Search for a specific density among crystals that contain iron

Which of the 16 crystals that contain iron has a density within 0.200 g/cm³ of 6.249 g/cm³? I calculated the candidates in turn with SevenNet-0, using SevenNet.

The candidates and their known mean atomic masses are as follows.

| candidate | mean atomic mass (u) |
|---|---|
| VFeC (P3m1) | 39.6 |
| Fe2NiRu (P4/mmm) | 67.9 |
| FePbCO2 (P4/mmm) | 61.4 |
| Fe2Ni5Cu (Pmmm) | 58.6 |
| Fe2Ni5Ir (I4/mmm) | 74.7 |
| Fe2CoNi (P4/mmm) | 57.3 |
| Ti4Ga2Fe5Co (Amm2) | 55.8 |
| ScFeSb2O6 (R3m) | 44.0 |
| HfFe2 (cubic Laves) | 96.7 |
| ZnCrGaFe (P4mm) | 60.7 |
| Ti4CrFe2Co (R3m) | 51.8 |
| Fe2CoPd (P4/mmm) | 69.3 |
| Mn3Fe2Ni5 (P4/mmm) | 57.0 |
| TiFe2BiO6 (R3) | 46.5 |
| CaFe4Sb12 (Im-3) | 101.4 |
| CaMnFeP2 (I-4m2) | 42.6 |

For crystals that contain iron, previous results indicate that the mean atomic mass and the density tend to rise together: where the mean atomic mass is higher, the density is mostly higher as well. This informs the order of candidates. The first candidate is CaFe4Sb12, with a calculated density of 7.370 g/cm³. Since the result is above the target, I chose a crystal with a lower mean atomic mass, namely Fe2Ni5Ir (74.7 u), which gave 10.765 g/cm³. The result for Fe2Ni5Ir moved away from the target, against the rule of thumb, so the mean atomic mass is evidently not all that counts. Since the result is above the target, I chose a crystal with a lower mean atomic mass, namely VFeC (39.6 u), which gave 6.357 g/cm³. This crystal is accordingly the one that was being looked for, and no further candidates need to be examined.